# The density of states near the Fermi level of MnCu2SnS4 (I-42m) as a function of share of S replaced by Br, with a search for a target value

The question is which share of S replaced by Br brings the density of states near the Fermi level of MnCu2SnS4 (I-42m) to 0.249 states/eV per atom within 0.006 states/eV per atom. I calculate this with PBE in the unnamed plane-wave code. Only the settings 0, 6.25, 12.5 and 25 % can be calculated here.

My first run is at 25 % and yields 0.286 states/eV per atom. At the extreme setting used first, the computed value is too high. The remaining settings lie on a single side, and 6.25 % is taken next. It gives 0.204 states/eV per atom. From a straight line through the last two points, the target should lie at about 16.5 %. The closest setting I can use is 12.5 %, and it gives 0.247 states/eV per atom. It meets the target of 0.249 states/eV per atom within the tolerance, so I made no further runs.